Finding the strain along [001] under uniaxial stress that gives LiF (rock salt) its wanted band gap

For LiF (rock salt), we search for the strain along [001] under uniaxial stress that brings the band gap to 8.953 eV, within 0.010 eV. Each run uses PBEsol in VASP. The available runs use 0, +1, +2 and +3 %, and nothing lies in between.

We start at 0 % and obtain 9.087 eV. The search starts at the end of the available range, but the value there is too high. As a result, every remaining candidate lies on one side, and +1 % comes next. It yields 9.022 eV. From a straight line through the last two points, the target lies at about +2.1 %. The nearest setting, +2 %, gives 8.958 eV. This meets the target of 8.953 eV within the tolerance, after three runs in total.